The goal is a band gap of 5.819 eV for BN (zinc blende), within 0.020 eV. We vary the strain along [001] under uniaxial stress and calculate each setting with HSE06 in the unnamed plane-wave code. We pick the answer from 0, +1.2, +2.4 and +3.6 %, because those are the only settings we can run.

The first run, at +3.6 %, gives 5.398 eV.

Our first run sits at an extreme setting, and its value comes out too low. Only settings on one side remain, so we try +1.2 % next, which gives 5.666 eV.

The linear estimate from the last two runs points to about -0.2 %, so we run the nearest setting, 0 %, and get 5.807 eV.

That is within the tolerance, so no further runs are needed.